Among 16 point defects in crystals that contain iron, I looked for one with a defect formation energy of 4.96 eV, within 0.20 eV. I calculated the defect formation energy with PET-OMat-S in UPET, one candidate at a time. The table below lists the maximum shift of a host atom of each candidate, taken from earlier calculations.

```
candidate,crystal structure,defect,max. shift of a host atom (Å)
MnFeNi,I4mm,"Ni-on-Mn antisite, cell of 54 atoms",0.023
NbFeB,P-62m,"Fe vacancy, cell of 26 atoms",0.114
FeCoPd,Imm2,"Fe-on-Co antisite, cell of 27 atoms",0.014
AlFeCo2,Heusler,"Co-on-Al antisite, cell of 32 atoms",0.019
Rb4FeSbCl12,P4/mmm,"Cl vacancy (site 2 of 4), cell of 35 atoms",0.676
LaFeSi,P4/nmm,"La-on-Fe antisite, cell of 24 atoms",0.513
Fe2Ni,Immm,"Fe-on-Ni antisite, cell of 27 atoms",0.022
FeSb3,Im-3,"Fe-on-Sb antisite, cell of 32 atoms",0.291
MnFe3,P4/mmm,"Mn vacancy, cell of 31 atoms",0.061
ZrFe2,cubic Laves,"Zr-on-Fe antisite, cell of 24 atoms",0.089
FeCo2Ge,Heusler,"Co-on-Ge antisite, cell of 32 atoms",0.073
Mn2FeIr,Heusler,"Ir vacancy, cell of 31 atoms",0.136
FeSi2,P4/mmm,"B interstitial, cell of 25 atoms",0.249
Fe6NiPt,Fm-3m,"Fe-on-Ni antisite, cell of 32 atoms",0.015
Fe,fcc,"Fe interstitial, cell of 28 atoms",0.939
FeCu2Se2S,P3m1,"Fe-on-Cu antisite (next to 4 S), cell of 36 atoms",0.170
```

Among point defects in crystals that contain iron, the earlier calculations mostly pair a larger maximum shift of a host atom with a higher defect formation energy. I applied this rule only to point defects in crystals that contain iron when choosing the next candidate.

First I calculated the Fe-on-Sb antisite in FeSb3 and got 2.35 eV. Since the result was too low, the next candidate needed a larger maximum shift of a host atom. I chose the Cl vacancy in Rb4FeSbCl12, with 0.676 Å, and got 1.17 eV. Against the rule of thumb, the Cl vacancy in Rb4FeSbCl12 took the value further from the target. The maximum shift of a host atom evidently does not decide everything, but I continued the search. To bring the value up, I turned to a crystal with a larger maximum shift of a host atom. That was the Fe interstitial in Fe, at 0.939 Å, which gave 5.04 eV. Since this result is within the tolerance, I stopped here. This is the crystal the search was for.